### Biaxial strain in the (001) plane and the density of CdCu2GeTe4 (I-4): locating a target value

Exercise: at which biaxial strain in the (001) plane does the density of CdCu2GeTe4 (I-4) reach 6.09 g/cm³, within 0.01 g/cm³? We answer this with calculations using r2SCAN in VASP 6.6.1. Only the following settings can be computed: -4.5, -3, -1.5 and 0 %.

The first run is at 0 %. It gives 5.94 g/cm³.

The value so far is too low. We know that stretching a crystal usually lowers its density. So the next setting is -1.5 %, on the side this points to. It gives 6.01 g/cm³.

Draw a straight line through the last two results. It meets the target near -3.2 %. We run at -3 %, the closest setting. The result is 6.10 g/cm³.

That is within the tolerance, and no further run is needed.